## Dependence of the Poisson's ratio of GaAs (zinc blende) on pressure

At which pressure does GaAs (zinc blende) attain a Poisson's ratio of 0.267, to within 0.003? This was determined from PBEsol calculations performed with Quantum ESPRESSO 7.5. Calculations are available only at the following settings: 0, 2, 4 and 8 GPa.

We began at 0 GPa, which yields 0.245. A value below the target at the limiting setting restricted the search to the settings on the opposite side. Accordingly, 2 GPa was chosen for the second run, and it gave 0.265. This agrees with the target of 0.267 within the tolerance, and the search ends after two runs.